### Target band gap: a search among crystals that contain germanium

Which of 11 crystals that contain germanium has a band gap of 2.349 eV, within 0.100 eV? The band gap is calculated for one candidate at a time, with HSE06@PBE in GPAW 26.7.0. The crystal structures were relaxed beforehand with PBE+D3(BJ).

The table lists the mean atomic mass of all candidates, known beforehand.

\begin{tabular}{lr}
\hline
candidate & mean atomic mass (u) \\
\hline
GeSnSe2S2 (Cm) & 68.90 \\
GeSe2 (Ibam) & 76.86 \\
SiGeCO2 (C222\_1) & 28.94 \\
Ga4GeSe8 (C2/m) & 75.64 \\
Si2GePb3Cl18 (R32) & 57.85 \\
ZrSiGe2O8 (Pmm2) & 32.71 \\
GePbAsP (R3m) & 96.43 \\
Hg2GeO4 (Fddd) & 76.83 \\
Ga4GeS8 (C2/m) & 46.77 \\
GeC (zinc blende) & 42.32 \\
GeO2 (rutile) & 34.88 \\
\hline
\end{tabular}

Among crystals that contain germanium, a higher mean atomic mass mostly goes with a smaller band gap. This is known from earlier results. The search uses it to pick candidates. First: GePbAsP. Result: 0.778 eV. Too low. So the next pick has a lower mean atomic mass. GeSnSe2S2, with 68.90 u, gives 0.720 eV. The rule of thumb fails for GeSnSe2S2. Other factors besides the mean atomic mass matter. The search continues. With the value too low, the next choice is GeC, which has a lower mean atomic mass of 42.32 u and gives 2.405 eV. Target met by GeC: 2.405 eV. Runs made: three runs.